Search over 16 crystals of three elements. Target band gap: 4.85 eV within 0.20 eV. Each candidate is a separate PBE+D3(BJ) calculation in SIESTA. Geometry relaxation was done separately, using PBEsol.

The table lists the mean atomic mass of all candidates, known beforehand.

| candidate | structure | mean atomic mass (u) |
|---|---|---|
| GaAlAs2 | P3m1 | 61.64 |
| Al4AsP3 | Cm | 34.47 |
| MgCd4Se5 | I-4m2 | 86.88 |
| Mg3B2O6 | Pnnm | 17.32 |
| Na3AsSe4 | P-42_1c | 57.47 |
| Al3GaO6 | R-3 | 24.67 |
| MgSn2O5 | Cmcm | 42.71 |
| In2AsP | I-42d | 83.88 |
| In4Sb3P | Cm | 106.94 |
| Ga2AsP | P3m1 | 61.34 |
| Cs3I2Br | Cmmm | 122.07 |
| MgCdSe2 | P3m1 | 73.66 |
| SiGeO4 | Pmn2_1 | 27.45 |
| MgCdTe2 | P3m1 | 97.98 |
| LiAlO2 | R-3m | 16.48 |
| Ga3InN4 | P-4m2 | 47.50 |

Among crystals of three elements, a higher mean atomic mass mostly goes with a smaller band gap. This is known from earlier results. The search uses it to pick candidates.

MgCdTe2 is calculated first. It gives 1.54 eV. Too low. So the next pick has a lower mean atomic mass. MgSn2O5, with 42.71 u, gives 1.95 eV. That is too low. Next comes a crystal with a lower mean atomic mass: LiAlO2, at 16.48 u. It gives 6.40 eV. Linear estimate: mean atomic mass about 25.62 u. Closest left: Al3GaO6, at 24.67 u. Value: 4.85 eV. The target was 4.85 eV. This crystal meets it. No further candidates are needed.